The search looks among 14 crystals with the rock-salt structure for one with a lattice parameter a of 3.74 Å, to within 0.06 Å. Candidates are calculated one after the other with SevenNet-0 in SevenNet.

The table below gives the mean atomic mass of every candidate, which is known in advance.

| candidate | mean atomic mass (u) |
|---|---|
| YAs | 81.9 |
| GdAs | 116.1 |
| YSe | 83.9 |
| InN | 64.4 |
| YbSe | 126.0 |
| ZrGe | 81.9 |
| InAs | 94.9 |
| NiH | 29.9 |
| InSb | 118.3 |
| AgCl | 71.7 |
| TiTe | 87.7 |
| CsF | 76.0 |
| CsCl | 84.2 |
| LaP | 84.9 |

For crystals with the rock-salt structure, earlier results suggest that the lattice parameter a is mostly larger where the mean atomic mass is higher. The choice of candidates follows this trend.

1. Starting with YAs, the lattice parameter a comes out at 5.84 Å.
2. Since the value is too high, the search turns to a lower mean atomic mass, choosing NiH (29.9 u). It gives 3.71 Å.

Since the value is within the tolerance, this crystal is the answer, and no further crystals need to be checked.